The target is a minimum direct gap of 1.08 eV for Al2PN (P3m1), to within 0.08 eV. Runs with PBEsol+D3 in GPAW 26.7.0 at different values of the thickness of a film with (11-20) faces are used to locate it. The crystal structures used here had been relaxed beforehand with PBE. We were able to run the calculations at 3.5, 5.2, 7 and 8.7 Å, and at no other settings.

At 3.5 Å, the starting point, the result is 2.67 eV. The starting setting was at one end of the range, and the value it produced is too high. This leaves only settings on one side to try. We therefore continue with 7 Å, which yields 1.47 eV.

Going further in the same direction, to 8.7 Å, gives 1.03 eV. This is within the tolerance, and the search ends with three runs in total.

The runs are gathered below in the order they were performed.

```
thickness (Å)  minimum direct gap (eV)
3.5                               2.67
7                                 1.47
8.7                               1.03
```